**A search over the pressure for the mean nearest-neighbour distance of MgZnSeS (P3m1)**

Using r2SCAN as run in GPAW, calculations are performed for MgZnSeS (P3m1) at several values of the pressure until its mean nearest-neighbour distance lies within 0.003 Å of 2.388 Å. It should be kept in mind that the runs are restricted to the settings 0, 1.5, 3 and 6 GPa.

At 0 GPa, the first run gives a value of 2.405 Å. So far the value is too high. Since pressure usually brings the atoms closer together, the next setting should lie on the side that corrects this, and 3 GPa was chosen. It gave 2.374 Å. Drawing a straight line through the last two runs places the target near 1.6 GPa. The closest setting that can be used is 1.5 GPa, and there the result is 2.389 Å. With this result the target of 2.388 Å is met within the tolerance, and the search ends.